The minimum optical phonon frequency of Al2NiRh (P4/mmm) should come to 133.5 cm⁻¹, within 0.7 cm⁻¹. Calculations in MACE with MACE-MPA-0 show at which pressure this happens. Runs are possible only at 0, 1.5, 3, 4.5 and 6 GPa.

At 0 GPa, the first result is 130.0 cm⁻¹. The first run sits at an end of the available range, and its value is too low. This leaves settings on one side only. The next run uses 3 GPa and gives 137.4 cm⁻¹. A straight line through the last two results puts the target at roughly 1.4 GPa. At 1.5 GPa, the nearest setting available, the value is 133.7 cm⁻¹. With this result inside the tolerance, the search ends. It takes three runs in all.

The following table gives every run, in the order it was made.

| pressure (GPa) | min. optical phonon at Γ (cm⁻¹) |
|---|---|
| 0 | 130.0 |
| 3 | 137.4 |
| 1.5 | 133.7 |